Calculations with PBEsol in Quantum ESPRESSO determine the pressure at which the lattice parameter a of SrSnO3 (cubic perovskite) comes to 3.95 Å, within 0.01 Å. Runs are available only at 0, 4, 8 and 16 GPa.

A first calculation at 0 GPa yields 4.06 Å. So far the value was too high. The next setting, 8 GPa, lies on the side indicated by the fact that pressure usually shortens the lattice parameters. Its result was 4.00 Å. A linear estimate points to roughly 14.7 GPa, so the next run is at the nearest setting, 16 GPa. It gives 3.95 Å. The target of 3.95 Å is met within the tolerance, and the search is complete.